This entry documents a search for the pressure at which Cu2PI (P-6m2) attains a lattice parameter c of 17.4869 Å (tolerance 0.0500 Å), using PBE+D3(BJ) in VASP. Results exist for the settings 0, 1.5, 3 and 6 GPa only. Intermediate settings were not computed.

The run at 0 GPa, the first of the series, gives 18.5086 Å. As pressure usually shortens the lattice parameters, and the value obtained so far was too high, the search continued with 3 GPa. The result was 17.8627 Å. A linear estimate from the last two results places the target near 4.7 GPa. The closest setting, 6 GPa, gives 17.4728 Å. The target is reached at 6 GPa, where the result is 17.4728 Å, after three runs.